Our aim is a volume per atom of 22.5 Å³ for Ge2SnSe3 (C2/m), within 0.1 Å³, by choosing the pressure. We find the right setting through PBE calculations done with CP2K 2026.2. The settings open to us are limited to 0, 1.5, 3 and 6 GPa, so only these can be considered.

Our starting point is 0 GPa. There the result is 24.7 Å³.

The result is too high. Physics helps with the next choice here: pressure lowers the volume per atom. Following this, we move to 1.5 GPa, which gives 24.0 Å³.

Fitting a straight line to the last two points, we expect the target at roughly 4.7 GPa. The closest available choice, 6 GPa, yields 22.5 Å³.

The result is within the tolerance of the target value, so no further runs are needed. In total the search took three runs.